Which of 11 germanium-doped crystals that contain phosphorus has a substitution energy of 1.549 eV, within 0.100 eV? The substitution energy is calculated for one candidate at a time with PBEsol in VASP. For each candidate, the change in volume per atom is already known from earlier calculations:

```
candidate   crystal structure                                                                defect  change in volume (%)
SrZn2P2                 P-3m1                                            Ge-doped, cell of 30 atoms                   0.8
MoPO5                    P4/n                                            Ge-doped, cell of 28 atoms                   1.6
Ru4AsP                   P4mm                                            Ge-doped, cell of 24 atoms                  -0.1
Ga5InAs4P2               P3m1                                            Ge-doped, cell of 36 atoms                   0.8
AlPO4                     I-4                                            Ge-doped, cell of 30 atoms                   4.8
Al2In4PN5                  Cm                                            Ge-doped, cell of 24 atoms                   1.3
Al2AsP                    R3m  Ge-doped, +4.5% biaxial strain in the (0001) plane, cell of 28 atoms                  -0.4
Al6AsP5                    Cm                                            Ge-doped, cell of 36 atoms                   0.9
Al4Sb2AsP                 R3m                                            Ge-doped, cell of 32 atoms                   0.4
GaInAsP                   R3m                                            Ge-doped, cell of 32 atoms                  -0.1
P3N5                     Imm2                                            Ge-doped, cell of 32 atoms                   1.6
```

The choice is guided by a trend seen in earlier results for germanium-doped crystals that contain phosphorus: those with a larger change in volume per atom mostly show a higher substitution energy.

1. First, Ge-doped AlPO4 is calculated. Its substitution energy is 6.042 eV.
2. To bring the value down, a crystal with a smaller change in volume per atom is chosen: Ge-doped SrZn2P2, at 0.8 %. It gives 1.573 eV.

This crystal is the one that was looked for, so the search ends after two runs.